# Screening of crystals that contain caesium for a target minimum direct gap

Calculations with revPBE in FLEUR MaX-R8.1 are performed on one candidate at a time to find which of 14 crystals that contain caesium has a minimum direct gap of 5.0 eV, within 0.1 eV. The crystal structures had previously been relaxed with PBEsol.

The table below lists the known mean atomic mass of each candidate.

| candidate | mean atomic mass (u) |
|---|---|
| Cs2LiYCl6 (Fm-3m) | 57 |
| Cs2TeCl6 (Fm-3m) | 67 |
| Cs2Pt (P6_3/mmc) | 154 |
| CsGeI2Cl (P4/mmm) | 99 |
| CsTlF2 (P4/mmm) | 94 |
| CsAgF2 (P4/mmm) | 70 |
| Cs2YAgCl6 (Fm-3m) | 68 |
| CsKF2 (P4/mmm) | 53 |
| Cs2NaSbCl6 (Fm-3m) | 62 |
| CsRbF2 (P4/mmm) | 64 |
| Cs2NaInCl6 (Fm-3m) | 62 |
| Cs4HfTiCl12 (R-3m) | 66 |
| Cs2AgBiBr6 (Fm-3m) | 106 |
| Cs2NaAlCl6 (Fm-3m) | 53 |

Earlier results for crystals that contain caesium show that those with a higher mean atomic mass mostly have a smaller minimum direct gap. This trend was used to guide the choice of candidates.

For Cs2AgBiBr6, the first crystal calculated, the minimum direct gap comes out as 2.3 eV. This result is too low, so a crystal with a lower mean atomic mass is taken next: Cs2LiYCl6, with a mean atomic mass of 57 u. It gives 5.0 eV. This crystal meets the target within the tolerance and is thus the one being looked for.